# Screening crystals of space group I4mm that contain phosphorus by mean nearest-neighbour distance

Target: a mean nearest-neighbour distance of 2.559 Å, within 0.010 Å. The candidates are 12 crystals of space group I4mm that contain phosphorus. Their mean nearest-neighbour distance is calculated one by one with PBE in VASP. The mean atomic mass needs no calculation here. The known values are listed below.

```
candidate        mean atomic mass (u)
AlIn4As4P                       81.69
Ba2Pd4SbAsP2                    95.90
NaYZn6P5                        50.70
Ca3VPO7                         26.18
BaCu2PI                         84.46
AlIn2SbP2                       73.39
Sr4Pd8BiSbAs4P2                 94.71
Ca4BiPO                         59.47
LiYZn6P5                        49.46
Pt6SbP                         165.40
KYZn6P5                         51.93
EuFe2AsP                        73.91
```

Earlier results cover crystals of space group I4mm that contain phosphorus. In them, a larger mean nearest-neighbour distance usually accompanies a higher mean atomic mass. That trend guides which candidate comes next. The first candidate is LiYZn6P5. Its mean nearest-neighbour distance comes out at 2.533 Å. That is too low. The next candidate has a higher mean atomic mass. It is KYZn6P5, with a mean atomic mass of 51.93 u. It gives 2.571 Å. This lies above the target. The search moves to a lower mean atomic mass. The candidate is NaYZn6P5 (50.70 u), and it gives 2.558 Å. It matches the target of 2.559 Å. The search stops after three runs.